Target: a Debye temperature of 221.69 K for PbSe (rock salt), within 0.80 K. Setting varied: pressure. Method: PBEsol in VASP 6.6.1. Keep in mind that the calculations are available at 0, 2, 4 and 6 GPa and at no other settings.

We start at 0 GPa. This gives 206.54 K. We began at the edge of the range of settings, and the value fell short. The search can only continue on the remaining side, and the next candidate is 4 GPa, giving 215.97 K.

Drawing a straight line through the last two results, the target falls at about 6.4 GPa. The nearest setting we can use is 6 GPa. It gives 221.62 K. That meets the target within the tolerance, which ends the search after three runs.